Here the task was to find, among 13 crystals that contain bismuth, a crystal with a linear thermal expansion coefficient at 300 K of 30.06 ×10⁻⁶/K (tolerance 0.60 ×10⁻⁶/K). We worked through them one by one with PBEsol calculations in VASP. Here is the shear modulus for each candidate, as known from earlier calculations.

| candidate | structure | shear modulus (GPa) |
|---|---|---|
| KBiS2 | R-3m | 25 |
| LiBiSe2 | R-3m | 25 |
| LuBi2IO4 | P4/mmm | 44 |
| Bi4Se3 | R-3m | 21 |
| Ca3BiN | Pm-3m | 51 |
| TlBiTe2 | R-3m | 21 |
| BaMg2Bi2 | P-3m1 | 22 |
| AgBiS2 | R-3m | 21 |
| RbBiS2 | R-3m | 24 |
| YPtBi | half-Heusler | 46 |
| PtBi | NiAs type | 33 |
| KCdBi | P4/nmm | 11 |
| K3Bi | P6_3/mmc | 6 |

For crystals that contain bismuth, earlier results suggested that when the shear modulus was higher, the linear thermal expansion coefficient at 300 K was mostly smaller. That steered the choice.

First up was AgBiS2. Its linear thermal expansion coefficient at 300 K was 19.20 ×10⁻⁶/K. The value was too low. Next came K3Bi, a crystal with a lower shear modulus (6 GPa), and it gave 30.41 ×10⁻⁶/K. That matched the target of 30.06 ×10⁻⁶/K, and the search ended after two runs.